Calculations with PBE in VASP were run for Ag3Pd3Sn2 (Pmm2) to find the biaxial strain in the (001) plane giving a density of 10.298 g/cm³, within 0.010 g/cm³. Only the settings 0, +1, +2 and +3 % were accessible to the calculations.

We started at +2 %, which gave 10.163 g/cm³. So far the value had been too low. It is established that stretching a crystal usually lowers its density, so 0 % was chosen for the next run, and it gave 10.305 g/cm³. That result was close enough to 10.298 g/cm³, so the search stopped after two runs. An interpolation between the runs gave about +0.10 % as the setting for exactly 10.298 g/cm³.